**Share of Zn replaced by Cd required for a given density of Mg3Zn5S8 (Pm)**

For Mg3Zn5S8 (Pm), the share of Zn replaced by Cd is varied until the density equals 3.904 g/cm³ within 0.030 g/cm³. Each run uses LDA in VASP. The settings at which a run can be performed are 0, 20, 60, 80 and 100 %, and no intermediate values are available.

At 100 %, the first calculation yields 3.982 g/cm³.
The first run used the outermost setting and gave a value that is too high. Only settings on one side remain, so the next run uses 80 %. It gives 3.889 g/cm³.
This is within the tolerance of the target, and the search stops after two runs.
By interpolation, the value would equal 3.904 g/cm³ exactly at about 83.2 %.